Using VASP 6.6.1 with PBE, a series of runs for Tl6SbAsO6 (Cm) was made to locate the pressure that gives a mean nearest-neighbour distance of 2.2031 Å to within 0.0003 Å. At 0, 1, 2 and 3 GPa, and at no other setting, runs could be performed.

The first run, at 0 GPa, gives 2.1881 Å. At the outermost setting the value already fell short of the target, which leaves settings on one side only. Of these, 1 GPa is run next, with a result of 2.1900 Å. A further step in the same direction, to 2 GPa, gives 2.2021 Å. Since the previous step helped but fell short, 3 GPa is tried next and gives 2.2037 Å. For the neighbouring settings 2 GPa and 3 GPa, the results lie on either side of 2.2031 Å, yet neither is close enough. The search therefore ends without a match. The nearest result, 2.2037 Å, belongs to 3 GPa, and a linear estimate puts the target at about 2.6 GPa.